We look for a net spin moment per atom of 0.191 μB, within 0.040 μB, among 13 crystals of space group R3m that contain tin. Each candidate gets its own PBEsol calculation in VASP. The volume per atom of every candidate has been calculated before. These values appear in the table.

| candidate | volume per atom (Å³) |
|---|---|
| CoNi4AgSn2 | 13.4 |
| Co3Sn2TeSe | 16.9 |
| Co2Pt2SnSb | 18.2 |
| Co3Sn2IN | 15.5 |
| GdYPt2Sn2 | 23.8 |
| Cr2Pt2SnSb | 19.1 |
| CoCu2Ag3Sn2 | 16.0 |
| LiNi3AgSnO8 | 10.7 |
| Co3Sn2SeO | 14.6 |
| Co3Sn2SeS | 15.5 |
| Mn2Pt2SnSb | 19.1 |
| Co4AgPdSn2 | 14.2 |
| Mn3Sn2IN | 16.1 |

Earlier results for crystals of space group R3m that contain tin show that a larger volume per atom mostly goes with a larger net spin moment per atom. This guides the choice among these candidates. The first candidate is Co3Sn2SeS. Its net spin moment per atom comes out at 0.129 μB. This is too low. The next candidate should have a larger volume per atom. CoCu2Ag3Sn2, at 16.0 Å³, gives 0.165 μB. This crystal is the one we were looking for. The search ends after two runs.